The lattice parameter a of TiB2 (P6/mmm) as a function of share of Ti replaced by Hf

The aim was to find the share of Ti replaced by Hf at which the lattice parameter a of TiB2 (P6/mmm) came to 3.016 Å, within 0.005 Å. The runs used PBEsol in VASP. Only a fixed set of settings was available for the simulations: 0, 33.3, 66.7 and 100 %.

The initial run was made at 33.3 % and gave 3.058 Å.
The first value was too high. Without knowing which way to move, we ran a second calculation at 66.7 %, which gave 3.094 Å.
Moving away from the target prompted a turn to 0 %, giving 3.019 Å.
That was close enough to 3.016 Å, and the search ended after three runs.